The task: find, among 13 crystals that contain bismuth, a crystal whose elastic constant C11 comes within 4.0 GPa of 94.4 GPa. MACE computes one candidate after the other with MACE-MPA-0. The table below shows the formation energy of every candidate, taken from earlier calculations.

| candidate | structure | formation energy (eV/atom) |
|---|---|---|
| LiBiO2 | R-3m | -1.4666 |
| AgSnBi | R-3m | 0.0437 |
| BaRu2Bi2 | I4/mmm | -0.0875 |
| NaYBiI | P4/mmm | -0.9574 |
| BaSrMg4Bi4 | P-3m1 | -0.6000 |
| Bi2TeO6 | R-3 | -1.2857 |
| Hg2BiBr | R-3m | -0.1183 |
| MgGeBiN | P3m1 | -0.1254 |
| Cd2Bi2O7 | Fd-3m | -1.0382 |
| Au2SnBi | P-6m2 | -0.1247 |
| LuYBiSb | R3m | -0.9596 |
| CoAg2Bi | Heusler | 0.5002 |
| Li2BiSbS4 | P4/mmm | -0.6468 |

The search draws on a trend in earlier results for crystals that contain bismuth. Those with a higher formation energy mostly show a lower elastic constant C11.

We begin with LiBiO2, which gives 142.7 GPa.

To bring the value down, we try LuYBiSb, with a formation energy of -0.9596 eV/atom, which is higher. It returns 97.0 GPa.

This crystal fits the target, and the search finishes after two runs.